The question here is at which strain along [001] under uniaxial stress the uniaxial stress of MgZnCd2Te4 (Cm) reaches −0.206 GPa, within 0.040 GPa. We answer it with MACE-MPA-0+D3(BJ) calculations in MACE. Runs can be done at -1, -0.5, +0.5 and +1 %, but not at any setting in between or beyond.

The first run, at −1 %, gives −0.367 GPa.
The value we have is too low, and we know that more stretching needs more tensile stress. That points us to −0.5 %. This run gives −0.186 GPa.
That falls close enough to −0.206 GPa, and the search is done.
Between the runs, an interpolated estimate for exactly −0.206 GPa is about −0.555 %.